To find which of 15 crystals of four elements has an effective hole mass of 0.591 mₑ within 0.030 mₑ, I calculated the effective hole mass for one candidate at a time with PBE in Quantum ESPRESSO.

For each candidate, the minimum direct gap is known from earlier work. The table lists them.

| candidate | structure | minimum direct gap (eV) |
|---|---|---|
| CdPbSeS | R3m | 0.93 |
| NbSi2BiO8 | I-4m2 | 1.11 |
| BaSrSO | R3m | 2.54 |
| CaZrAl2O6 | P4/mmm | 2.42 |
| YSc2AlN4 | P2/m | 0.33 |
| Sc4AlInN6 | C2 | 1.75 |
| MgPb2SeS2 | Immm | 1.38 |
| CsPbBrCl2 | P4/mmm | 1.87 |
| LaLuAl2O6 | I-42m | 3.95 |
| KInH2O2 | Amm2 | 1.39 |
| Sc3Al4InN8 | R-3m | 1.44 |
| NbPbAsO6 | P312 | 1.27 |
| CsRbPtCl6 | F-43m | 1.94 |
| KPb2PCl2 | P-6m2 | 0.53 |
| TiSnPb2O6 | Pm | 1.87 |

What helps in picking candidates is that, for crystals of four elements, earlier results mostly pair a larger minimum direct gap with a larger effective hole mass. I started with NbPbAsO6, which gives 0.637 mₑ. The result is above the target, so I moved to a crystal with a smaller minimum direct gap, namely NbSi2BiO8 (1.11 eV). That gives 0.591 mₑ. So this crystal is the one, found after two runs.